At which biaxial strain in the (100) plane does the density of GeSnO4 (P2/c) reach 6.80 g/cm³? A deviation of 0.01 g/cm³ is allowed. The runs use PET-OMAD-S in UPET. The settings at which a calculation may be performed are restricted to -3.6, -2.4, -1.2 and 0 %.

Start at 0 %. The result is 6.72 g/cm³. So far the result was too low. It is known that stretching a crystal usually lowers its density. That pointed to -2.4 % as the next setting. The run gave 6.89 g/cm³.

A linear estimate puts the target near -1.1 %. The nearest setting available is -1.2 %. There the result is 6.80 g/cm³. The value is close enough to the target. No further runs are needed.